Search among 8 crystals of space group Fm-3m for a maximum zone-centre phonon frequency without LO shift of 857.73 cm⁻¹, tolerance 20.00 cm⁻¹. Method: WC in SIESTA 5.4.2, one candidate per run.

Mean nearest-neighbour distance for each candidate, known from earlier calculations:

| candidate | mean nearest-neighbour distance (Å) |
|---|---|
| Cs2LiSbI6 | 3.14 |
| Cs2LiInCl6 | 2.77 |
| Sr2TiPbO6 | 2.14 |
| Ca2TiPbO6 | 2.12 |
| Cs2SnI6 | 3.14 |
| Ba2TiPbO6 | 2.17 |
| BaSrPb2O6 | 2.33 |
| Na2PdI6 | 2.94 |

In earlier results for crystals of space group Fm-3m, mean nearest-neighbour distance and maximum zone-centre phonon frequency without LO shift mostly move in opposite directions. A larger mean nearest-neighbour distance points to a lower maximum zone-centre phonon frequency without LO shift. The next candidate is picked on that basis. We start with Sr2TiPbO6. Result: 803.28 cm⁻¹. The result is below target. We move to a smaller mean nearest-neighbour distance and pick Ca2TiPbO6 (2.12 Å). Result: 845.46 cm⁻¹. That matches the target of 857.73 cm⁻¹. This is the crystal sought.